## Finding a target band gap within crystals of four elements

Goal: a band gap of 1.2 eV, with a tolerance of 0.1 eV. Candidates: 12 crystals of four elements. Method: PBEsol in GPAW, one crystal per run. All crystals were relaxed with PBE first. Candidates with their known mean atomic mass:

```
candidate	mean atomic mass (u)
Be2GaN2Cl (P-6m2)	25.20
Al4Ga4As3P5 (Cm)	47.90
NiPt2IrSi4 (Pm)	94.18
Cs2LiSbBr6 (Amm2)	87.39
BaAl2B2O7 (R32)	27.08
Zr2Hf2H7O (Cmm2)	46.87
Mn2ZnCdSe4 (Pm)	75.44
Ba2RuSnO6 (C2/m)	59.04
LiGaAs2O7 (C2)	30.77
La2Al4Ag3Pd3 (Amm2)	85.72
Zr2GeSnO8 (I-42m)	41.81
Al2Ga2SiO8 (C2/m)	26.88
```

Earlier results for crystals of four elements show that a higher mean atomic mass mostly goes with a smaller band gap. This guides the choice.

A first run on Ba2RuSnO6 returns a band gap of 0.0 eV. Below target, so Zr2GeSnO8 is chosen for its lower mean atomic mass of 41.81 u. It yields 2.2 eV. A straight line through the last two results puts the target at a mean atomic mass of about 49.64 u. Closest among those left is Al4Ga4As3P5 (47.90 u), which gives 1.2 eV. This is the crystal that was looked for.